Finding the biaxial strain in the (0001) plane that gives Pd6GeBi (R-3m) a chosen mean nearest-neighbour distance

The aim here is to find the biaxial strain in the (0001) plane at which Pd6GeBi (R-3m) has a mean nearest-neighbour distance of 2.655 Å, within 0.002 Å. The mean nearest-neighbour distance was calculated with PBE in VASP. Runs could be performed only at -1.5, 0, +1.5 and +3 %.

The first run, at +1.5 %, gives 2.640 Å.

This falls short of the target. A second run, at +3 %, is needed to see which way the value moves, and it gives 2.621 Å.

The linear estimate based on the last two runs is about +0.3 %. At 0 %, the nearest setting available, the result is 2.648 Å.

Moving in the same direction, but further, to -1.5 %, gives 2.655 Å.

This value is close enough to the target of 2.655 Å, and no further runs are needed.

To make the procedure easier to follow, the runs described above are listed here in the order they were made.

```
strain (%)  mean nearest-neighbour distance (Å)
1.5                                       2.640
3                                         2.621
0                                         2.648
-1.5                                      2.655
```